### Which of the crystals that contain tin has the wanted volume per atom?

We looked for a crystal among 8 crystals that contain tin whose volume per atom is 24.598 Å³, with a tolerance of 0.700 Å³. Each candidate was calculated in turn with PBEsol in VASP. For every candidate the mean atomic mass is already known, and we list it here.

| candidate | structure | mean atomic mass (u) |
|---|---|---|
| In4AgAu2Sn3 | Amm2 | 131.7 |
| Ga4CdSnO8 | F-43m | 45.6 |
| ZnSnO2 | P2_1/m | 54.0 |
| Ba3SnS4 | Pm-3m | 82.4 |
| SnPb3TeSe2S | Pmm2 | 132.2 |
| Cu2AuSn | P4/mmm | 110.7 |
| Mg3HfSn2O9 | P4/mmm | 42.2 |
| Fe2SnPbO6 | P4/mmm | 53.4 |

For crystals that contain tin, a higher mean atomic mass usually goes along with a larger volume per atom, based on earlier results. This helped us choose the next candidate. We started with Cu2AuSn, which gives 15.405 Å³. The result is too low. SnPb3TeSe2S, with a mean atomic mass of 132.2 u, is a candidate with a higher mean atomic mass, and it gives 28.450 Å³. A linear estimate based on the last two results gives a mean atomic mass of about 125.9 u. Of the remaining crystals, In4AgAu2Sn3 is closest at 131.7 u, and its result is 22.757 Å³. We made three runs in total and did not find the crystal we were after. From what we have seen so far, and following the rule that guided the search, its mean atomic mass should be somewhere between 131.7 u and 132.2 u. Unfortunately, no candidate we have not tried yet lies between those two values. The best we managed was 22.757 Å³, for In4AgAu2Sn3.